Using PET-OMat-S in UPET, we calculate the mean nearest-neighbour distance of 12 crystals of space group Cm one by one until a value of 2.6841 Å, within 0.0300 Å, is found.

The table below lists the known mean atomic mass of every candidate.

```
candidate    mean atomic mass (u)
MnFeP2                      43.18
AlCuAg2                     76.57
MgZn2CdS4                   49.46
Na4SiGeO6                   24.06
In5Sb2As2P                  99.84
CoNi2RhRu                   76.06
GaIn3As4                    89.23
AlIn6Sb2As5                 95.29
ZrHf2SiO8                   50.36
Ti3VO8                      26.88
Mg5CdSe6                    58.98
Al3GaIn2As6                 69.15
```

For crystals of space group Cm, earlier results indicate that the mean nearest-neighbour distance is mostly larger when the mean atomic mass is higher. The search makes use of this.

The first candidate is MnFeP2, with a mean nearest-neighbour distance of 2.2503 Å.

The value falls short of the target, so we turn to a higher mean atomic mass and calculate AlCuAg2 (76.57 u), which yields 2.6331 Å.

Because this is too low, the search moves to GaIn3As4, a crystal with a higher mean atomic mass of 89.23 u. Its result is 2.5866 Å.

Against the expected trend, GaIn3As4 moves the result away from the target, which shows that the mean atomic mass is not all that counts. We continue the search. With the result below the target, we continue with AlIn6Sb2As5, whose mean atomic mass is higher at 95.29 u. It gives 2.6548 Å.

This value agrees with the target of 2.6841 Å within the tolerance, so this crystal is the one looked for.